The aim is to establish the pressure for which the minimum direct gap of ZrHf2TiS8 (P-42m) lies within 0.006 eV of 0.471 eV. To this end, runs at several settings were made with LDA in GPAW. The available settings are restricted to 0, 2.5, 5, 7.5 and 10 GPa, and no intermediate values can be computed.

The first run, at 0 GPa, gives 0.529 eV. The first run used a setting at one end of the available range, and its result was too high. Only settings on one side therefore remain, and the next run uses 5 GPa, which gives 0.468 eV. This value lies within the tolerance, so no further runs are needed.